Search over pressure for a target elastic constant C13 in HfO2 (P4_2/nmc)

The aim here is to find the pressure at which HfO2 (P4_2/nmc) has an elastic constant C13 of 78 GPa, within 1 GPa. The elastic constant C13 was calculated with PBEsol in Quantum ESPRESSO. Runs could be performed only at 0, 2.5, 5 and 7.5 GPa.

Starting at 0 GPa, we obtain 70 GPa. Because the first run was made at an extreme setting and its value came out too low, the search can move in one direction only. With 5 GPa, the result is 87 GPa. The linear estimate based on the last two runs is about 2.4 GPa. At 2.5 GPa, the nearest setting available, the result is 79 GPa. This value is close enough to the target of 78 GPa, and no further runs are needed.

Each run mentioned in the text appears in the table below, arranged in the order of calculation.

```
pressure (GPa),C13 (GPa)
0,70
5,87
2.5,79
```